Using MACE-MPA-0 in MACE, we search for the biaxial strain in the (001) plane at which the volume per atom of IrMoGe2 (P2_1) equals 15.014 Å³, give or take 0.020 Å³. Since calculations could be done at -2.4, -1.6, -0.8 and 0 % only, the question must be answered among these values.

Starting at 0 %, we find 15.146 Å³. The value so far is too high. Since stretching a crystal usually gives it more volume, the next setting to try is -0.8 %, which gives 15.056 Å³.

Moving in the same direction again, to -1.6 %, gives 14.976 Å³. The target of 15.014 Å³ lies between the results for -1.6 % and -0.8 %, which are neighbouring settings, but neither result is within the tolerance. The closer of the two is -1.6 %, at 14.976 Å³. A straight line between them would reach the target at about -1.22 %.

Here, in the order they were made, are all the runs discussed above.

| strain (%) | volume per atom (Å³) |
|---|---|
| 0 | 15.146 |
| -0.8 | 15.056 |
| -1.6 | 14.976 |